# On the strain along [0001] under uniaxial stress at which Ge3Sn (P6_3mc) attains a set mean nearest-neighbour distance

For Ge3Sn (P6_3mc), the strain along [0001] under uniaxial stress is varied until the mean nearest-neighbour distance equals 2.5044 Å within 0.0020 Å. All runs use LDA in VASP 6.6.1. Runs are restricted to the settings -3, -1.5, 0, +1.5 and +3 %.

A first run at 0 % gives 2.4925 Å. So far the result is too low. It is known that stretching a crystal usually moves its atoms apart. The next setting was therefore +3 %, which gave 2.5155 Å. A straight line through the last two runs reaches the target at about +1.6 %. The nearest available setting, +1.5 %, gives 2.5038 Å. This is close enough to the target. The search was completed in three runs.

For reference, the runs are tabulated below in the order in which they were made.

| strain (%) | mean nearest-neighbour distance (Å) |
|---|---|
| 0 | 2.4925 |
| 3 | 2.5155 |
| 1.5 | 2.5038 |